At which strain along [1-100] under uniaxial stress does the mean nearest-neighbour distance of CoPtO2 (R-3m) reach 1.9111 Å, within 0.0007 Å? We answer this with r2SCAN calculations in the unnamed plane-wave code. Only the settings -3, -2, -1 and 0 % are available for runs.

At -3 %, the calculation gives 1.9073 Å. The current result is too low, and stretching a crystal usually moves its atoms apart. The search therefore moves to -1 % and obtains 1.9160 Å. A straight line through the last two runs reaches the target at about -2.1 %. The nearest available setting is -2 %, which gives 1.9115 Å. This is within the tolerance, so the search ends.